We ask at which thickness of a film with (110) faces the band gap of NaBr (rock salt) reaches 3.696 eV, within 0.010 eV, and answer this with PBEsol calculations in VASP. Runs are available at 4.2, 8.4, 12.5 and 16.7 Å and at no other settings.

Beginning at 4.2 Å, we find 3.933 eV. Because the first run was already at a limit of the range and came out too high, the remaining choices all fall on one side. 12.5 Å was next in line and produced 3.644 eV. The target lies between the results at 4.2 Å and 12.5 Å, so we ran next at 8.4 Å, between the two. It gives 3.694 eV. This is close enough to 3.696 eV to satisfy the tolerance, and the search stops at this point.